Which of 16 crystals of three elements has a density of 7.375 g/cm³, within 0.300 g/cm³? This was determined by calculating the density of one candidate at a time in UPET with PET-OMat-S. For each candidate, the mean atomic mass is already available:

<table>
<tr><th>candidate</th><th>structure</th><th>mean atomic mass (u)</th></tr>
<tr><td>Cs3Sb2Cl9</td><td>P-3m1</td><td>68.66</td></tr>
<tr><td>SiGeC</td><td>Imma</td><td>37.58</td></tr>
<tr><td>NbSi4C5</td><td>I-4m2</td><td>26.53</td></tr>
<tr><td>ZrTiO4</td><td>C2/m</td><td>33.85</td></tr>
<tr><td>LiAl2Ir</td><td>Heusler</td><td>63.28</td></tr>
<tr><td>Hf2NbC3</td><td>Immm</td><td>80.99</td></tr>
<tr><td>Hf2TiC3</td><td>Cmmm</td><td>73.48</td></tr>
<tr><td>ScIn2N3</td><td>Immm</td><td>52.77</td></tr>
<tr><td>Al2Ni3Cu3</td><td>P-4m2</td><td>52.59</td></tr>
<tr><td>KHgAs</td><td>P6_3mc</td><td>104.87</td></tr>
<tr><td>FeCo2Pd</td><td>P4/mmm</td><td>70.03</td></tr>
<tr><td>Hf2Ti3N5</td><td>Immm</td><td>57.06</td></tr>
<tr><td>CrPdPt3</td><td>Cm</td><td>148.73</td></tr>
<tr><td>VCr2N3</td><td>P-3m1</td><td>32.83</td></tr>
<tr><td>Al4GaCo5</td><td>P4/mmm</td><td>47.23</td></tr>
<tr><td>SnSiO4</td><td>P6_3</td><td>35.13</td></tr>
</table>

Previous results on crystals of three elements were used as a guide. For these, a higher mean atomic mass has mostly been accompanied by a higher density. Starting with NbSi4C5, a value of 3.915 g/cm³ is found. The value is too low. A candidate with a higher mean atomic mass, Hf2Ti3N5 at 57.06 u, was calculated next and yields 8.994 g/cm³. A straight line through the last two results puts the target at a mean atomic mass of about 47.33 u. Of the remaining candidates, Al4GaCo5 comes nearest (47.23 u), and it gives 6.725 g/cm³. A linear estimate from the last two results places the target near a mean atomic mass of 50.05 u. The closest remaining candidate is Al2Ni3Cu3, at 52.59 u, which gives 7.435 g/cm³. The search therefore stops here, since this is the crystal that was sought.